Finding the biaxial strain in the (001) plane that gives a target band gap for Si (Cmcm)

Target: band gap of Si (Cmcm) equal to 1.03 eV within 0.01 eV, varying biaxial strain in the (001) plane. Method HSE06, code VASP. The structures had been relaxed with PBE beforehand. Only -2.25, -1.5, -0.75 and 0 % can be run, and nothing in between.

First run, at 0 %: 1.09 eV. Too high at the extreme setting means the remaining settings are all on one side. The next run uses -1.5 % and returns 1.03 eV. The target was 1.03 eV, and this result is within the tolerance, which ends the search.